This search concerns AlGaAsP (Cm). We want its mean nearest-neighbour distance to come to 2.3843 Å, within 0.0020 Å, by choosing the strain along [100] under uniaxial stress. Each setting is calculated with r2SCAN in the unnamed code. Only a fixed set of settings is available. These are -1.5, 0, +1.5 and +3 %.

The first setting tried is 0 %. It yields 2.3893 Å. The result so far is too high. We know that stretching a crystal usually moves its atoms apart. So the next run uses −1.5 %. It gives 2.3795 Å. No setting meets the tolerance. The neighbouring settings −1.5 % and 0 % bracket the target of 2.3843 Å. The closest result comes from −1.5 % and is 2.3795 Å. A straight line between the two results gives about −0.8 % for the target.